### Search over share of In replaced by Ga for a given formation energy of AlIn4As3P2 (Cm)

For AlIn4As3P2 (Cm), the formation energy depends on the share of In replaced by Ga. Runs with LDA in CP2K find the share of In replaced by Ga that gives -0.3638 eV/atom, within 0.0070 eV/atom. Only the settings 0, 25, 50, 75 and 100 % can be computed.

First run at 0 %. Result: -0.2698 eV/atom. The first run used a setting at one end of the range. Its value was too high. Only settings on one side remain. The next run uses 25 %. It gives -0.2953 eV/atom.

A linear estimate from the last two runs gives about 92 %. The run is made at 100 %, the nearest setting. Result: -0.3999 eV/atom. The last two runs define a straight line. It meets the target near 74 %. The closest setting is 75 %, which gives -0.3609 eV/atom. The result is close enough to the target. No further run is needed.